Target: a defect formation energy of 2.5 eV, within 0.1 eV. Candidates: 8 platinum vacancies in crystals that contain sulfur. Each is calculated in turn with PBE+D3(BJ) in the unnamed code.

Known values of the maximum shift of a host atom from earlier calculations are listed for all candidates.

```
candidate  crystal structure                                               defect  max. shift of a host atom (Å)
Pt3SnSe7S                 Pm  Pt vacancy (next to 1 S and 5 Se), cell of 23 atoms                          0.526
PtSnSe2S2                 Pm                         Pt vacancy, cell of 23 atoms                          0.724
TiPtS4                 P-3m1                         Pt vacancy, cell of 23 atoms                          0.631
PtTeS                  P-3m1          Pt vacancy (next to 6 Te), cell of 23 atoms                          0.530
Pt3Se4S2                P3m1           Pt vacancy (site 2 of 3), cell of 35 atoms                          0.172
PtSeS                   P3m1           Pt vacancy (site 3 of 4), cell of 35 atoms                          0.179
Pt2Se3S                P-3m1           Pt vacancy (site 1 of 3), cell of 35 atoms                          0.123
TiPt3Se7S                 Pm  Pt vacancy (next to 2 S and 4 Se), cell of 23 atoms                          0.544
```

Earlier results for platinum vacancies in crystals that contain sulfur show a trend. Those with a larger maximum shift of a host atom mostly have a higher defect formation energy. This guides the choice of candidates. The Pt vacancy in TiPtS4 is calculated first. It gives 3.9 eV. The last result is too high. A crystal with a smaller maximum shift of a host atom is next. This is the Pt vacancy in Pt2Se3S, with a maximum shift of a host atom of 0.123 Å. It gives 2.5 eV. This is the crystal looked for. The search concludes.